Using the unnamed code and LDA, we sought the strain along [001] under uniaxial stress at which the band gap of YSc2Ga2N5 (Imm2) comes to 0.702 eV, with a tolerance of 0.004 eV. The possible settings are -1.6, -0.8, 0, +0.8 and +1.6 %, and no others.

The first run, at 0 %, gives 0.723 eV.

Since the value is too high and one run leaves the direction open, we test -1.6 % and get 0.783 eV.

From a straight line through the last two runs, the estimate is +0.56 %. The run at +0.8 %, nearest to it, gives 0.700 eV.

This lies close enough to the target of 0.702 eV, and the search is complete after three runs.